The pressure at which the phonon-limited resistivity at 300 K of Y2C (R-3m) reaches 48.70 μΩ cm, within 0.08 μΩ cm, is determined from PBEsol calculations performed with the unnamed code. The accessible settings were limited to 0, 1.5, 3, 4.5 and 6 GPa, and no intermediate values were considered.

The search is started at 0 GPa, where 49.63 μΩ cm is obtained. The value from the first run at an extreme setting was found to be too high, which left settings on one side only. 3 GPa was taken next and gave 48.67 μΩ cm. The result falls within the tolerance, and the search was terminated at this point. Interpolation between the runs places a value of exactly 48.70 μΩ cm at about 2.91 GPa.